**A mean nearest-neighbour distance to order: picking from crystals that contain iridium**

To find which of 11 crystals that contain iridium reaches a mean nearest-neighbour distance of 2.646 Å, to within 0.008 Å, the candidates go through optB88-vdW calculations in VASP one at a time.

The following table lists the known mean atomic mass of each candidate.

```
candidate   structure  mean atomic mass (u)
TaCo2Ir        P4/mmm                 122.8
GaIr        CsCl type                 131.0
IrO2           rutile                  74.7
TaIr3        P6_3/mmc                 189.4
TaIr3      Cu3Au type                 189.4
IrW              Pmma                 188.0
CuAgIrRu         P3m1                 116.2
Cu2PtIr           R3m                 128.6
TiIr3      Cu3Au type                 156.1
GaIr             Pnma                 131.0
Al2CuIr        P4/mmm                  77.4
```

Within crystals that contain iridium, earlier results link a higher mean atomic mass to a larger mean nearest-neighbour distance in most cases. That link steers the choice. The first candidate is TaIr3 (Cu3Au type), with a mean nearest-neighbour distance of 2.780 Å. Since the result is too high, the search turns to TiIr3, whose mean atomic mass is lower at 156.1 u. Its result is 2.745 Å. The value is above the target, so the next choice is GaIr (CsCl type), with a lower mean atomic mass of 131.0 u, and it gives 2.649 Å. This is the crystal the search was looking for, found after three runs.